Which of 9 crystals of space group Imma that contain sulfur has a Young's modulus of 61.41 GPa, within 1.00 GPa? We calculate the Young's modulus one candidate at a time with PET-OMAD-S in UPET 0.3.1.

We start from the volume per atom of the candidates, which earlier calculations provide and the following table shows.

```
candidate  volume per atom (Å³)
TiSnS4                     21.1
ZrSnS4                     22.9
Pb2SeS                     27.1
K2Li2SeS                   22.4
K2Li2TeS                   25.3
Pb4Se3S                    27.8
HfWS4                      18.9
HfSnS4                     22.7
MgAlInS4                   20.4
```

Earlier results for crystals of space group Imma that contain sulfur show that those with a larger volume per atom mostly have a lower Young's modulus. We use this to guide the choice.

We start with Pb4Se3S, which gives 57.37 GPa. Since the value is too low, we choose Pb2SeS, with a smaller volume per atom of 27.1 Å³, and obtain 61.84 GPa. The result satisfies the target 61.41 GPa, so the search ends here. It takes two runs.